Calculations with r2SCAN, run in VASP 6.6.1, are made one candidate at a time to find which of 10 crystals that contain zirconium reaches a mean nearest-neighbour distance of 2.72 Å, within 0.02 Å. The table below lists the mean atomic mass of each candidate, which is already known.

| candidate | structure | mean atomic mass (u) |
|---|---|---|
| ZrSi | Cmcm | 59.7 |
| ZrTaNbSi6 | P2 | 59.3 |
| Zr2Hf2CN3 | P3m1 | 74.2 |
| ZrAs | P6_3/mmc | 83.1 |
| ZrTi2N3 | C2/c | 38.2 |
| ZrS | rock salt | 61.6 |
| ZrHf2Pb3O9 | Cmmm | 80.9 |
| Zr2Ta5NbSi4 | Cmm2 | 107.7 |
| ZrW6 | Fmmm | 170.6 |
| ZrTaCo4Si4 | Cmmm | 62.0 |

Earlier results indicate that, for crystals that contain zirconium, the mean nearest-neighbour distance is mostly larger where the mean atomic mass is higher. The choice of candidates follows this pattern.

For ZrTaCo4Si4, the first candidate, the calculated mean nearest-neighbour distance is 2.33 Å. This is too low, so a crystal with a higher mean atomic mass is tried next: Zr2Ta5NbSi4, whose mean atomic mass is 107.7 u. It gives 2.63 Å. To bring the value up, the search moves to a higher mean atomic mass. With 170.6 u, ZrW6 is chosen, and it gives 2.73 Å. This crystal meets the target within the tolerance, which ends the search after three runs.